Finding the pressure that gives SrTi2SnO6 (P4/mmm) a chosen density

Using PET-OMat-S in UPET 0.3.1, we search for the pressure that gives SrTi2SnO6 (P4/mmm) a density of 5.52 g/cm³, within 0.01 g/cm³. The choice is limited to 0, 1.5, 3 and 4.5 GPa, because runs were possible only at these settings.

A first run at 0 GPa results in 5.38 g/cm³. Up to this point the value was too low. It is known that pressure raises the density, so the search moved to 1.5 GPa and obtained 5.42 g/cm³. A straight line through the last two runs reaches the target at about 5.2 GPa. The nearest available setting is 4.5 GPa, which gives 5.51 g/cm³. This is within the tolerance, so the search ended after three runs.